# Search over biaxial strain in the (0001) plane for the volume per atom of GeSnO4 (P-3m1)

At which biaxial strain in the (0001) plane does the volume per atom of GeSnO4 (P-3m1) reach 12.416 Å³, within 0.030 Å³? Calculations with rVV10 in VASP answer this. Values are available at -2, -1, 0, +1 and +2 %. Other settings have no entries.

At 0 %, the first run gives 12.581 Å³. The value so far is too high. Since stretching a crystal usually gives it more volume, the next run uses −2 %. It gives 12.281 Å³. By a straight line through the last two points, the target lies at about −1.1 %. Nearest setting: −1 %. Result: 12.431 Å³. This is within the tolerance. The search ends here.